## Finding a crystal with the right band gap among crystals of space group Pmm2 that contain sulfur

Our goal is to find, among 9 crystals of space group Pmm2 that contain sulfur, a crystal with a band gap of 1.1 eV, to within 0.1 eV. The band gap is calculated with PBEsol in Quantum ESPRESSO, one candidate at a time. The table below lists the formation energy for each candidate, taken from earlier calculations.

| candidate | formation energy (eV/atom) |
|---|---|
| CaZnSO | -1.567 |
| Ca2Zn2SO3 | -1.812 |
| Zn4TeSe2S | -0.612 |
| Cd6Te2SeS3 | -0.502 |
| ZnCdSeS | -0.646 |
| Ta3NbS10 | -0.675 |
| TaNbS5 | -0.672 |
| Pb4Te2SeS | -0.435 |
| Mg2Zn2Te3S | -0.685 |

To choose the next candidate, we lean on earlier results for crystals of space group Pmm2 that contain sulfur, which show that those with a higher formation energy mostly have a smaller band gap.

First up is ZnCdSeS, with a band gap of 0.9 eV. With the value below the target, Mg2Zn2Te3S is tried next for its lower formation energy of -0.685 eV/atom. The result is 1.1 eV. So this crystal is the one we wanted, and we are done.